The question now is at which biaxial strain in the (001) plane the maximum zone-centre phonon frequency without LO shift of ThB6 (Pm-3m) reaches 1297.71 cm⁻¹, to within 5.00 cm⁻¹. I answer it with r2SCAN calculations in the unnamed code. The runs I have available cover -1.6, -0.8, 0, +0.8 and +1.6 % and nothing in between.

I begin at 0 %, which gives 1324.12 cm⁻¹.

Too high, then. I do not yet know which way to move, so I try +0.8 %, which gives 1298.72 cm⁻¹.

The result lies within the tolerance of the target, so I am done after two runs.